Matching a target density in TiCu (P4/nmm) through the pressure

The question is at which pressure the density of TiCu (P4/nmm) reaches 7.2 g/cm³, within 0.1 g/cm³. I answered it with calculations using PBEsol in Quantum ESPRESSO 7.5. As for the grid, it covers 0, 3, 6 and 12 GPa and nothing in between, since no other settings could be run.

The first run, at 6 GPa, gives 7.0 g/cm³. Here the physics helps: pressure raises the density. With the current value too low, the search moves to 12 GPa, giving 7.2 g/cm³. With that, the target is met within tolerance and no further runs are needed.